Runs at different values of the pressure were performed with PBE in Quantum ESPRESSO in order to bring the density of LiI (rock salt) to 4.327 g/cm³, within 0.040 g/cm³. Runs can be carried out at 0, 1.5, 3 and 6 GPa and at no other settings.

At 0 GPa, a value of 4.075 g/cm³ is obtained.

It is known that pressure raises the density. With the value so far too low, 3 GPa was therefore calculated next, giving 4.580 g/cm³.

The last two runs define a straight line that meets the target near 1.5 GPa. The closest setting that can be used is 1.5 GPa, which gives 4.351 g/cm³.

The target value, 4.327 g/cm³, is thus reached within the tolerance, and the search was stopped.